The aim is to find, among 11 elemental crystals, a crystal whose Young's modulus is 211.3 GPa to within 8.0 GPa. Candidates were calculated one after another using PBE in GPAW 26.7.0.

The following table lists the volume per atom of each candidate, taken from earlier calculations.

\begin{tabular}{lr}
\hline
candidate & volume per atom (Å³) \\
\hline
Sr (fcc) & 54.705 \\
Cu (hcp) & 12.098 \\
Ag (hcp) & 17.863 \\
Te (Pm-3m) & 32.511 \\
Tl (bcc) & 31.007 \\
Ag (P6\_3/mmc) & 17.801 \\
Hf (P6/mmm) & 22.364 \\
Pb (fcc) & 31.780 \\
Si (Cmcm) & 22.073 \\
Rh (hcp) & 14.188 \\
Ni (I4/mmm) & 10.835 \\
\hline
\end{tabular}

Within elemental crystals, the volume per atom and the Young's modulus have mostly moved in opposite directions in earlier results, those with a larger volume per atom having a lower Young's modulus. The next candidate is chosen accordingly. The search begins with Te, which gives 33.1 GPa. As the result falls short of the target, the search moves to a smaller volume per atom. The next candidate, Ni (10.835 Å³), yields 212.6 GPa. This is the crystal that was looked for, and the search concludes after two runs.